Selecting from crystals that contain niobium by Young's modulus

We look among 13 crystals that contain niobium for one with a Young's modulus of 174.87 GPa, within 8.00 GPa. The candidates are calculated one after the other with PET-OMat-S, using UPET 0.3.1. Earlier calculations give the volume per atom for every candidate, as set out in the following table.

```
candidate,structure,volume per atom (Å³)
Hf5NbN6,P2/m,11.565
TiNb2N3,P4/mmm,10.632
TiTaNbMo3,Cmm2,16.614
LuNbMo4,F-43m,18.151
Ta3Nb5C8,P3m1,11.700
TiTaNbCo9,P4mm,11.846
TaNbMoSi6,P222_1,14.323
TaNbAl2O8,Imm2,10.654
ZrTi3NbN5,I4mm,10.493
Hf2Nb4B2C3,C2,13.198
Nb2Co2CuAg,Pmna,14.453
HfNbCo4Si4,Cmmm,13.117
TaNb2PdSi4,Pm,15.569
```

Among crystals that contain niobium, a larger volume per atom has mostly gone together with a lower Young's modulus in earlier results, and this is used to choose among the candidates.

Starting with Ta3Nb5C8, we obtain a Young's modulus of 256.94 GPa.

As the result lies above the target, the next choice is TaNbMoSi6, with a larger volume per atom of 14.323 Å³. It gives 324.76 GPa.

Contrary to the rule of thumb, TaNbMoSi6 takes us further from the target. Clearly volume per atom is not the only factor, and we continue. Since the value exceeds the target, the next candidate should have a larger volume per atom. This is LuNbMo4, at 18.151 Å³, which yields 140.27 GPa.

From the last two results, a straight line suggests a volume per atom of about 17.433 Å³. The remaining candidate closest to this is TiTaNbMo3 (16.614 Å³), giving 132.91 GPa.

Here the rule of thumb fails, as TiTaNbMo3 is further from the target. Since volume per atom is not all that counts, we proceed with the search. Since the value falls short of the target, the next candidate should have a smaller volume per atom. This is TaNb2PdSi4, at 15.569 Å³, which yields 142.35 GPa.

The result is below the target. We therefore move to a smaller volume per atom and take Nb2Co2CuAg (14.453 Å³), which gives 169.77 GPa.

This is the crystal that was sought, so the search stops after six runs.